To find out which strain along [001] under uniaxial stress gives Zn2Al3GaO8 (Cm) a volume per atom of 10.35 Å³, within 0.01 Å³, we carry out a series of SevenNet-l3i5 calculations in SevenNet 0.13.0. Calculations are available only at the following settings: -3, -2, -1 and 0 %.

The search opens with a run at -2 %, which gives 10.30 Å³. With the result too low, we can rely on a simple physical fact: stretching a crystal usually gives it more volume. The setting that this suggests next is -1 %, and it gives 10.33 Å³. The last two runs, joined by a straight line, suggest about -0.3 %. We therefore try 0 %, the nearest available setting, which gives 10.36 Å³. With that, the target is met within the tolerance, and the search ends.